Using the strain along [110] under uniaxial stress to reach a target uniaxial stress for BaTe (rock salt)

Here we want to know what strain along [110] under uniaxial stress brings the uniaxial stress of BaTe (rock salt) to 0.555 GPa, within a tolerance of 0.050 GPa. Each step is a calculation with PBEsol using Quantum ESPRESSO. You cannot pick any value you like here. Runs are possible at -1.5, -0.75, +0.75 and +1.5 %, and at no other settings.

To begin, a run at −0.75 % yields −0.264 GPa. So far the value is too low. Since more stretching needs more tensile stress, the next setting should lie on the side this points to, so we try +1.5 %. It gives 0.524 GPa. Since this lies within the tolerance, no further runs are needed.